Which of the crystals of space group P-6m2 that contain oxygen has the wanted minimum direct gap

This section searches 12 crystals of space group P-6m2 that contain oxygen for one with a minimum direct gap of 3.138 eV. A deviation of 0.100 eV is allowed. Each candidate is calculated separately with LAK in VASP. The structures used here come from an earlier relaxation with PBEsol. The mean atomic mass does not need to be calculated. The table lists it for every candidate.

| candidate | mean atomic mass (u) |
|---|---|
| Rb6CuAuO2 | 80.53 |
| Ga2AgAuO4 | 63.54 |
| AlGaIn2O6 | 42.23 |
| Y2AgAuO4 | 68.33 |
| Cs6CuAuO2 | 109.00 |
| HfGeO4 | 52.52 |
| Y2ScAlO6 | 34.57 |
| Sc2TiN2O2 | 28.26 |
| GeSnO4 | 42.56 |
| Sc2AgAuO4 | 57.34 |
| TiGeO4 | 30.75 |
| SiGeO4 | 27.45 |

Among crystals of space group P-6m2 that contain oxygen, a higher mean atomic mass mostly goes with a smaller minimum direct gap. This is known from earlier results. It helps us choose the next candidate. The first candidate is GeSnO4. Its minimum direct gap comes out as 2.912 eV. The value lies below the target. A crystal with a lower mean atomic mass is therefore next. This is Y2ScAlO6, at 34.57 u. The result is 3.720 eV. A linear estimate from the last two results gives a mean atomic mass of about 40.33 u. The closest remaining candidate is AlGaIn2O6, at 42.23 u. Its result is 3.083 eV. The result lies within the tolerance. This crystal is the answer, found after three runs.